The density of Ti3SiC2 (P6_3/mmc) depends on the biaxial strain in the (0001) plane. Runs with PBE in Quantum ESPRESSO 7.5 are used to find where it comes to 4.590 g/cm³, within 0.010 g/cm³. Runs can only be done at -1.6, -0.8, 0, +0.8 and +1.6 %. Nothing in between is available.

A first run at 0 % gives a value of 4.482 g/cm³.

So far the result is too low. It is known that stretching a crystal usually lowers its density. This points to -1.6 % as the next setting, and it gives 4.588 g/cm³.

The target of 4.590 g/cm³ is met within the tolerance, and the search finishes after two runs.